Finding the share of Te replaced by S at which MgZnCd2Te4 (I-4) reaches a target formation energy

We want a formation energy of -0.7095 eV/atom for MgZnCd2Te4 (I-4), within 0.0200 eV/atom. The setting to change is the share of Te replaced by S. All runs are PET-OMat-S calculations in UPET. We can only run the calculation at 0, 25, 50, 75 and 100 %. No other settings are available.

We begin with 0 % and obtain -0.5665 eV/atom. The first setting lies at the end of the range. Its value is too high. So the search continues on the one side that is left, with 25 %. This gives -0.6254 eV/atom. By a straight line through the last two runs, the target lies near 61 %. The nearest setting is 50 %. It yields -0.6980 eV/atom. The result lies within the tolerance of the target value. We stop.

All runs described above are listed here in order.

| share replaced (%) | formation energy (eV/atom) |
|---|---|
| 0 | -0.5665 |
| 25 | -0.6254 |
| 50 | -0.6980 |